Finding the pressure that gives In2Ag9Au (Cmmm) the lattice parameter a we want

At which pressure does In2Ag9Au (Cmmm) reach a lattice parameter a of 5.6933 Å, within 0.0090 Å? I worked this out with PBE calculations in VASP 6.6.1. For the setting itself, the options are limited to 0, 3, 6 and 12 GPa.

First I tried 0 GPa and got 5.8843 Å. With the current value too high, and given that pressure usually shortens the lattice parameters, the sensible next step was 3 GPa. It produced 5.8266 Å. From a linear estimate through the last two runs, the target should be at about 9.9 GPa. At 12 GPa, the nearest available setting, the result was 5.6987 Å. With that, the target of 5.6933 Å is met within the tolerance, and the search is done.